Which biaxial strain in the (0001) plane brings WS2 (P6_3/mmc) to the target band gap?

Here we search for the biaxial strain in the (0001) plane at which the band gap of WS2 (P6_3/mmc) equals 1.00 eV to within 0.02 eV, using rVV10 in VASP. Calculations are only available at the following settings: -1.5, 0, +1.5 and +3 %.

To begin with, we calculate at 0 % and get 0.95 eV. We are below the target but do not yet know which way to go, so we also run at -1.5 %. That gives 0.99 eV. That falls within the tolerance, which finishes the search after two runs.